For LiScF4 (R-3m), the pressure was sought at which the minimum direct gap equals 5.884 eV to within 0.007 eV, using VASP with AM05. Prior to these calculations, the structures had been relaxed using PBE. Of all conceivable settings, runs are possible only at 0, 2.5, 5 and 7.5 GPa.

The first setting tested was 5 GPa, giving 5.865 eV. As the result lies below the target and the trend is not yet known, a second point was calculated at 2.5 GPa, with the result 5.898 eV. Neither 2.5 GPa nor 5 GPa gives a result within the tolerance of the target, although 5.884 eV lies between the two. No further settings are available between them. The best result is 5.898 eV, obtained with 2.5 GPa, and the target corresponds to about 3.6 GPa on a straight line between the two results.